### The band gap of BN (Fmm2) as a function of biaxial strain in the (010) plane: locating a target value

We look for the biaxial strain in the (010) plane that brings the band gap of BN (Fmm2) to 3.875 eV, allowing a tolerance of 0.010 eV. The calculations use GFN1-xTB in tblite 0.8.0. Calculations are available only at -3.6, -2.4, -1.2 and 0 %, so the answer has to be one of these settings.

A first calculation at 0 % yields 3.786 eV. -1.2 % comes next, because the first run sat at an extreme of the range and fell short. It gives 3.882 eV. This lies within the tolerance, so 3.875 eV counts as reached after two runs in total. For the record, interpolating between the runs gives about -1.11 % as the setting for exactly 3.875 eV.